Finding the biaxial strain in the (001) plane that gives GeSnSeS (P2_1/m) a target density

For GeSnSeS (P2_1/m), we look for the biaxial strain in the (001) plane giving a density of 5.33 g/cm³, accepting results within 0.01 g/cm³. The calculations use rev-vdW-DF2 in VASP. Only the settings -1.5, -1, -0.5 and 0 % are available for runs in this workflow.

At -1 %, the initial run yields 5.29 g/cm³. At this point the result is too low. It is known that stretching a crystal usually lowers its density, so the search moves to -1.5 %, obtaining 5.34 g/cm³. The result is close enough to 5.33 g/cm³, and the search stops here after two runs.